# Selecting from crystals of space group Pm on the basis of effective electron mass

One at a time, 10 crystals of space group Pm are calculated with PBEsol in VASP 6.6.1 until one shows an effective electron mass of 0.328 mₑ, within 0.010 mₑ.

For each candidate, earlier calculations give the minimum direct gap shown in the table.

| candidate | minimum direct gap (eV) |
|---|---|
| Al2InBN4 | 2.2 |
| YScIn2N4 | 1.2 |
| Al4Ga4SbAs7 | 0.4 |
| ScAlN2 | 0.6 |
| Zr2SnPb3O9 | 2.7 |
| Ga2InBN4 | 1.3 |
| ScAl2GaO6 | 3.5 |
| Mg4Te2SeS | 1.6 |
| Al7GaP8 | 1.7 |
| Zn3HgSe4 | 0.4 |

Earlier results for crystals of space group Pm show that those with a larger minimum direct gap mostly have a larger effective electron mass, which guides the choice among these candidates.

For YScIn2N4, the first candidate, the result is 0.239 mₑ.

Since the result is too low, the next candidate has a larger minimum direct gap. This is Al7GaP8, at 1.7 eV, and it gives 0.327 mₑ.

Since this is within the tolerance of the target value, this crystal is the one that was looked for, found after two runs.